This search looks for the pressure that brings the mean nearest-neighbour distance of Ba3Ti2SnO9 (Cmmm) to 2.12 Å. A deviation of up to 0.01 Å is accepted. All runs use CHGNet 0.3.0+D3(BJ) in the chgnet package. Calculations could be carried out at 0, 2.5, 5 and 10 GPa and at no other settings.

At 0 GPa, the calculation yields 2.16 Å. The value obtained so far is too high. Since pressure usually brings the atoms closer together, the search moves to 5 GPa. This run gives 2.14 Å. The last two runs suggest, on a straight line, a setting of about 10.0 GPa. The closest available choice is 10 GPa, which gives 2.12 Å. This is close enough to the target value of 2.12 Å. The search therefore ends.